MgZn4O5 (P3m1): density controlled by biaxial strain in the (0001) plane

We look for the biaxial strain in the (0001) plane that brings the density of MgZn4O5 (P3m1) to 4.92 g/cm³, within 0.01 g/cm³, using MACE-MPA-0 calculations in MACE. Runs are possible only at the following settings: -1, -0.5, 0, +0.5 and +1 %.

The search starts at +1 %, which gives 4.87 g/cm³. The result so far is too low. As stretching a crystal usually lowers its density, the search moves to 0 %, which yields 4.92 g/cm³. This matches the target of 4.92 g/cm³ within the tolerance, so the search ends after two runs.